For ZrHfN2 (P-6m2), the aim is a volume per atom of 11.7 Å³, within 0.1 Å³, and the biaxial strain in the (0001) plane needed for it is sought through calculations with PBE in VASP. Runs could be performed at -1.5, 0, +1.5 and +3 % and at no other settings.

At 0 %, the first run yields 11.9 Å³. Here the value was too high, and stretching a crystal usually gives it more volume. The next setting chosen on that basis was -1.5 %, giving 11.6 Å³. The result falls within the tolerance, which concluded the search.